**Progress on matching a set lattice parameter a among crystals of space group P-43m**

Using BEEF-vdW in VASP, we searched among 8 crystals of space group P-43m for one whose lattice parameter a is 5.73 Å, allowing a deviation of 0.06 Å, and calculated the candidates one by one. The mean atomic mass of every candidate is already known and is listed in the table below.

| candidate | mean atomic mass (u) |
|---|---|
| Cu3AsS4 | 49.2 |
| MgZn7Si4 | 49.5 |
| Ta3SiGe4 | 107.7 |
| ZnGa3N4 | 41.3 |
| Ti4Pd3PtGe4 | 83.0 |
| Zn3GaN4 | 40.2 |
| Ti4PdPt3Ge4 | 97.8 |
| TaSi3Ge4 | 69.5 |

The selection was guided by the trend seen earlier for crystals of space group P-43m, in which a higher mean atomic mass mostly comes with a larger lattice parameter a.

The first candidate was ZnGa3N4, whose lattice parameter a came out as 4.59 Å. As that fell short of the target, Ti4PdPt3Ge4 followed, a crystal with a higher mean atomic mass (97.8 u), and it gave 6.00 Å. The last two results, joined by a straight line, suggest a mean atomic mass of about 87.0 u. The nearest remaining candidate is Ti4Pd3PtGe4 (83.0 u), for which we found 5.99 Å. That was higher than wanted, so the search continued with TaSi3Ge4, which has a lower mean atomic mass at 69.5 u. Its result was 5.73 Å. The target of 5.73 Å is therefore met by TaSi3Ge4, with a value of 5.73 Å, and four runs were needed to find it.